Sought: the biaxial strain in the (0001) plane at which the density of Cs2YAsSe (P-6m2) reaches 4.16 g/cm³, within 0.01 g/cm³. This is answered by calculations with LDA in VASP. No settings other than -1, 0, +1 and +2 % are available for runs.

The search begins at 0 %, which gives 4.27 g/cm³.

So far the result is too high. It is known that stretching a crystal usually lowers its density. The next setting was therefore +2 %, which gave 4.16 g/cm³. This is close enough to the target. The search was completed in two runs.